Goal: find which of 11 crystals that contain zinc comes to a mean nearest-neighbour distance of 2.11 Å, within 0.03 Å. I ran r2SCAN in the unnamed plane-wave code, one candidate after another. I had the mean atomic mass for every candidate beforehand. Here it is:

```
candidate       structure  mean atomic mass (u)
ZnSiO3               Ibam                 28.29
Zn3Al3Sb2AsSe3         Cm                 69.37
Ba4ZnCd3Se4O4          Pm                 83.24
La2MgZn            P4/mmm                 91.88
HgZnTe2             P-4m2                130.29
Mg3Zn3Se2S4          P3m1                 46.27
Zn2CuAg            P4/mmm                 75.54
MgZnO2              P-3m1                 30.42
ZnCdSn2O4          P4/mmm                 59.90
Zr2ZnPbS6            Pmm2                 64.74
HfZn2SnO6              R3                 52.40
```

In earlier results for crystals that contain zinc, the mean nearest-neighbour distance is mostly larger when the mean atomic mass is higher. This trend guides the choice. I began with HgZnTe2 and got 2.71 Å. Since the result is above the target, I picked La2MgZn, with a lower mean atomic mass of 91.88 u. Its result is 3.34 Å. La2MgZn did not follow the rule of thumb and moved away from the target, so mean atomic mass alone does not decide it. The search goes on. Since the result is above the target, I picked ZnSiO3, with a lower mean atomic mass of 28.29 u. Its result is 1.68 Å. By a straight line through the two latest results, the target lies near a mean atomic mass of 44.76 u. So next is Mg3Zn3Se2S4, at 46.27 u: 2.40 Å. Drawing a straight line through the last two results points to a mean atomic mass near 39.03 u. I ran MgZnO2, with 30.42 u, and got 2.11 Å. This crystal is the match, and the search is finished after five runs.